Pressure needed for a given lattice parameter a in HfTi3Se8 (C2/m)

At what pressure is the lattice parameter a of HfTi3Se8 (C2/m) equal to 11.1956 Å, within 0.0070 Å? PBEsol calculations in VASP give the answer. Calculations can be done at 0, 0.5, 1, 1.5 and 2 GPa and at no other setting.

First run: 0 GPa, result 11.3055 Å. The current value is too high. It is known that pressure usually shortens the lattice parameters. This points to 0.5 GPa, and the run there gives 11.2636 Å. A straight line through the two latest runs points to about 1.31 GPa. The run at 1.5 GPa, closest to it, gives 11.1913 Å. That result is close enough to 11.1956 Å. The search stops after three runs.